The target here is a volume per atom of 12.37 Å³ for CoSi2 (fluorite), accepted within 0.02 Å³. Runs at different values of the pressure are calculated with r2SCAN in GPAW until one meets it. No run can be made at settings other than 0, 2, 4 and 6 GPa.

The first run, at 2 GPa, gives 12.50 Å³.

So far the value is too high. It is known that pressure lowers the volume per atom, and this points to 6 GPa as the next setting. The run there returns 12.27 Å³.

A linear estimate from the last two results places the target near 4.3 GPa. The next run is therefore at 4 GPa, the closest setting available, and it gives 12.38 Å³.

That is close enough to the target of 12.37 Å³, and the search stops after three runs.